A mean nearest-neighbour distance of 2.9041 Å, to within 0.0400 Å, is the aim of a search among 14 crystals of three elements. Candidates are calculated one at a time with LDA in ABINIT 10.8.3.

Values of the mean atomic mass are known for all candidates and are summarised below.

| candidate | structure | mean atomic mass (u) |
|---|---|---|
| Al3SbAs2 | I-4m2 | 59 |
| Sc2BiSb | P4/mmm | 105 |
| Al2NiAg | Heusler | 55 |
| Al2AsP | P-4m2 | 40 |
| GaIn3Sb4 | P-43m | 113 |
| BaPbF4 | P4/mmm | 70 |
| NbFeSb | half-Heusler | 90 |
| PbTiO3 | P4mm | 61 |
| LiAg2Si | Heusler | 63 |
| Sc3SnC | Pm-3m | 53 |
| TiNbN2 | P-6m2 | 42 |
| TlBiS2 | R-3m | 119 |
| Al3BN4 | P3m1 | 18 |
| SrHfS3 | cubic perovskite | 72 |

Earlier results for crystals of three elements show that a higher mean atomic mass mostly goes with a larger mean nearest-neighbour distance. This is used to guide the choice. As the first candidate, Al2AsP is calculated, and its mean nearest-neighbour distance comes out as 2.3790 Å. The value lies below the target. The next candidate, NbFeSb, has a higher mean atomic mass (90 u) and yields 2.5320 Å. As the value is too low, TlBiS2 is calculated next, its mean atomic mass being higher at 119 u. The result is 2.8777 Å. The target of 2.9041 Å is met by TlBiS2, with 2.8777 Å, after three runs.